Using Quantum ESPRESSO 7.5 at the PBEsol level, we search for the biaxial strain in the (001) plane that brings the phonon-limited electron mobility at 300 K of GaAs (zinc blende) to 13343.6 cm²/(V s) within 200.0 cm²/(V s). For the mobility, the bands were fitted to HSE06 in VASP, and the electron–phonon couplings come from a GGA in Quantum ESPRESSO. The accessible settings are limited to 0, +1.5, +3 and +4.5 %.

At 0 %, the initial calculation yields 9044.9 cm²/(V s). An initial calculation at the limit of the range gave a value below the target. Only settings in one direction are therefore left, and +3 % follows with 11424.2 cm²/(V s).

Linear estimation from the last two points suggests about +5.4 %, so +4.5 % is run next, yielding 13377.3 cm²/(V s). This lies within the tolerance of the target, so the search ends after three runs.

The complete sequence of calculations is summarized in the following table, in order of execution.

```
strain (%)  electron mobility at 300 K (cm²/(V s))
0                                           9044.9
3                                          11424.2
4.5                                        13377.3
```